The question here is at which share of Te replaced by S the mean nearest-neighbour distance of PbTe (rock salt) comes to 3.235 Å, to within 0.010 Å. Calculations with PBE in CP2K are used to find it. For this question, results are available only for 0, 25, 50, 75 and 100 %.

Our starting point is 75 %. There the result is 3.096 Å. The value is below the target. With only one run we cannot yet tell the direction, so we try 50 % next, which gives 3.166 Å. Fitting a straight line to the last two points, we expect the target at roughly 25 %. The closest available choice, 25 %, yields 3.232 Å. Since this falls within the tolerance, the search ends after three runs.

The table below lists all the runs described above, in the order in which they were carried out.

| share replaced (%) | mean nearest-neighbour distance (Å) |
|---|---|
| 75 | 3.096 |
| 50 | 3.166 |
| 25 | 3.232 |